The task: find the biaxial strain in the (100) plane at which Si3Ge (P-4m2) has a mean nearest-neighbour distance of 2.3874 Å, give or take 0.0040 Å. Each trial is an r2SCAN calculation run in VASP. For this exercise, a calculation can be done at -3, -1.5, 0, +1.5 and +3 %, but not in between or beyond these values.

We start at -1.5 %. The result is 2.3492 Å. So far the result is too low. Here it helps that stretching a crystal usually moves its atoms apart. Following that, we move to 0 %, which gives 2.3709 Å. Using a linear estimate through the last two points gives about +1.1 %. The nearest setting is +1.5 %, and there the value is 2.3852 Å. This meets the target of 2.3874 Å within the tolerance, which took three runs in all.